For Zn2CdHg2Te5 (Imm2), the task is to find the strain along [100] under uniaxial stress at which the volume per atom comes to 31.86 Å³, give or take 0.01 Å³. The runs were done with PBEsol in VASP 6.6.1. Since the calculations can only be done at 0, +0.75, +1.5 and +2.25 %, the question really comes down to which of these settings gets closest.

The first run, at 0 %, gives 31.77 Å³. The current result is too low, and stretching a crystal usually gives it more volume. Putting those two together, the next setting to try was +1.5 %. It gave 31.94 Å³. From the last two runs, a linear estimate gives about +0.79 %. Taking the nearest available setting, +0.75 %, the result is 31.86 Å³. That is within the tolerance, so the search stops here.